## Crystals that contain strontium: screening by formation energy

This record asks which of 11 crystals that contain strontium has a formation energy of -0.5357 eV/atom, to within 0.1000 eV/atom. The formation energy is calculated for one candidate at a time with PBE in SIESTA 5.4.2. Known values of mean atomic mass for all candidates:

| candidate | mean atomic mass (u) |
|---|---|
| BaSrAl7Ge (P4mm) | 49 |
| SrGaAg2 (R-3m) | 93 |
| SrZnPdSi2 (I-4m2) | 63 |
| SrMgCuP2 (P3m1) | 47 |
| Sr2AgCBr (P4/mmm) | 75 |
| SrCaZr2O6 (P4/mmm) | 41 |
| SrMgTa2N4 (I-4m2) | 66 |
| Sr2HfSnO6 (Pmna) | 57 |
| SrNbRu2Si2 (P4mm) | 73 |
| BaSr2Nb3O9 (P4/mmm) | 49 |
| NaSr2LaTi4O12 (P-42m) | 36 |

Among crystals that contain strontium, a higher mean atomic mass has mostly gone with a higher formation energy in earlier results. The search used this as a guide.

1. A first calculation for SrGaAg2 returns -0.2877 eV/atom.
2. Too high. Moving to a lower mean atomic mass, the search takes Sr2AgCBr, at 75 u, which returns -0.5003 eV/atom.

Sr2AgCBr gives -0.5003 eV/atom and so meets the target. In all, two runs were needed.